At what strain along [100] under uniaxial stress does the density of Nb2CN (C2/m) come to 7.794 g/cm³? A result within 0.010 g/cm³ is accepted, and each run is made with PBE in VASP. Calculations can be carried out at the following settings only: 0, +1.5, +3 and +4.5 %.

A starting value of 7.853 g/cm³ is obtained at +1.5 %. The next setting is fixed by the observation that stretching a crystal usually lowers its density. As the present value is too high, the run is made at +4.5 %. It gives 7.724 g/cm³. If the last two points are joined by a straight line, the target is met at roughly +2.9 %. At +3 %, the nearest setting that can be used, the result is 7.788 g/cm³. Since this lies within the tolerance, no further run is needed.